# Pressure as a means of setting the Fermi velocity of Mg2CdAg (Heusler)

Using Quantum ESPRESSO 7.5 and revPBE+D3(BJ), a series of runs was performed on Mg2CdAg (Heusler) to locate the pressure at which its Fermi velocity equals 13.18 ×10⁵ m/s within 0.01 ×10⁵ m/s. Calculations are available only at 0, 2, 4 and 8 GPa.

At 0 GPa, the initial calculation yields 13.03 ×10⁵ m/s.

With the first run at the outermost setting and its value too low, only settings on the opposite side are left to consider. The next run, at 2 GPa, gives 13.11 ×10⁵ m/s.

According to a straight line through the last two values, the target should be met at roughly 3.8 GPa. The run at 4 GPa, the nearest setting available, gives 13.17 ×10⁵ m/s.

This value meets the target within the tolerance, and the search is therefore complete.

The following table gives all runs described above, in the order in which they were made.

| pressure (GPa) | mean Fermi velocity (×10⁵ m/s) |
|---|---|
| 0 | 13.03 |
| 2 | 13.11 |
| 4 | 13.17 |